Among 11 crystals of space group R-3m, one with a maximum zone-centre phonon frequency without LO shift of 131.3 cm⁻¹, within 20.0 cm⁻¹, is sought. Each candidate gets a separate PET-OMat-S calculation in UPET 0.3.1. The table lists the volume per atom for each candidate, taken from earlier calculations.

| candidate | volume per atom (Å³) |
|---|---|
| YTaP2Cl2 | 21.950 |
| Al6InN7 | 9.046 |
| Ge5Te3Se2 | 25.288 |
| Cd2SbBr | 29.271 |
| Li5Zr2 | 19.333 |
| Ta3W2C5 | 10.932 |
| ZnSnN2 | 11.620 |
| Sc2AlAg5 | 18.349 |
| Ga6AgAu | 19.657 |
| InCuTe2 | 25.223 |
| TlSbS2 | 26.339 |

For crystals of space group R-3m, earlier results show volume per atom and maximum zone-centre phonon frequency without LO shift mostly moving in opposite directions. A larger volume per atom therefore points to a lower maximum zone-centre phonon frequency without LO shift.

The first candidate is Al6InN7, with a maximum zone-centre phonon frequency without LO shift of 785.3 cm⁻¹. Since the result lies above the target, Cd2SbBr comes next, with a larger volume per atom of 29.271 Å³. Its value is 112.7 cm⁻¹. That matches the target of 131.3 cm⁻¹, so this is the crystal sought. The search ends after two runs.